The target for ZnCuS2 (P3m1) is a density of 4.308 g/cm³, within 0.010 g/cm³. The setting to find is the biaxial strain in the (0001) plane, and PET-MAD-S 1.6 calculations in UPET 0.3.1 are used for it. Calculations can be done at 0, +1, +2 and +3 % and at no other setting.

At 0 %, the result is 4.340 g/cm³.

The value so far is too high. Since stretching a crystal usually lowers its density, the next setting to try is +1 %. It gives 4.287 g/cm³.

No available setting hits 4.308 g/cm³. It lies between the results of the neighbouring settings 0 % and +1 %, and both miss the tolerance. Closest is +1 % at 4.287 g/cm³. By linear interpolation, the target would be reached at about +0.6 %.